# Searching crystals of two elements for a specified static permittivity

This search looks for a crystal with a static permittivity of 6.54, within 0.20, among 10 crystals of two elements. Each candidate is calculated separately with r2SCAN+D3(BJ) as implemented in the unnamed code.

The minimum direct gap of each candidate is known from earlier calculations and is listed below.

\begin{tabular}{lrr}
\hline
candidate & structure & minimum direct gap (eV) \\
\hline
CdP2 & Pna2\_1 & 1.964 \\
MgS & P6\_3mc & 4.224 \\
SiO2 & C222\_1 & 6.400 \\
SnO2 & Pbcn & 2.163 \\
TeO3 & R-3c & 2.063 \\
ZnSe & zinc blende & 1.940 \\
BeO & P4\_2/mnm & 8.218 \\
GaP & zinc blende & 2.480 \\
AlAs & zinc blende & 2.737 \\
CdCl2 & R-3m & 4.376 \\
\hline
\end{tabular}

For crystals of two elements, earlier results indicate that the static permittivity is mostly lower where the minimum direct gap is larger. This trend is used to select the next candidate. The first calculation, for SiO2, gives 3.92. The result is too low. The next candidate therefore has a smaller minimum direct gap: CdCl2, at 4.376 eV, which gives 6.38. The value is within the tolerance of the target, so this is the crystal that was looked for, and two runs were needed.